# Matching a target longitudinal speed of sound within a set of crystals that contain indium

Calculations with PET-OMat-S, performed in UPET 0.3.1 for one candidate at a time, are used to find which of 14 crystals that contain indium has a longitudinal speed of sound of 4.71 km/s to within 0.10 km/s.

Known values of the mean atomic mass are listed for each candidate in the table below.

| candidate | structure | mean atomic mass (u) |
|---|---|---|
| In3NiCu | P3m1 | 93.3 |
| Ga5InAs2P4 | Cm | 61.4 |
| ZnIn2TeSe3 | Cm | 94.2 |
| InAu2PdSb | P3m1 | 147.4 |
| Na2In3AgS6 | C2/m | 57.6 |
| Al3InAg4Te8 | C2 | 103.0 |
| Al2In3Sb3As2 | Imm2 | 91.4 |
| Na3InCo2O6 | C2/m | 33.1 |
| InAgAu4Sn6 | P3m1 | 143.6 |
| In4SbAsP2 | P-4m2 | 89.7 |
| Ga2InAsP2 | Cc | 65.2 |
| Sc2Al2InN5 | C2/m | 32.9 |
| AlIn4BAs5P | Cm | 75.2 |
| InNi4Ge | P-6m2 | 70.4 |

Since earlier results for crystals that contain indium show a lower longitudinal speed of sound mostly where the mean atomic mass is higher, the candidates are chosen with this in view.

1. For In4SbAsP2, the first candidate, the longitudinal speed of sound comes out as 4.00 km/s.
2. The value is below the target. A lower mean atomic mass is therefore sought, and AlIn4BAs5P (75.2 u) is calculated next, giving 4.46 km/s.
3. According to a linear estimate based on the last two results, the target corresponds to a mean atomic mass of about 67.3 u. Ga2InAsP2, at 65.2 u, is the closest candidate remaining and gives 5.00 km/s.
4. A linear estimate from the last two results places the target near a mean atomic mass of 70.6 u. The nearest remaining candidate is InNi4Ge, with 70.4 u, which yields 4.71 km/s.

The search among the crystals is therefore complete, with this crystal meeting the target of 4.71 km/s.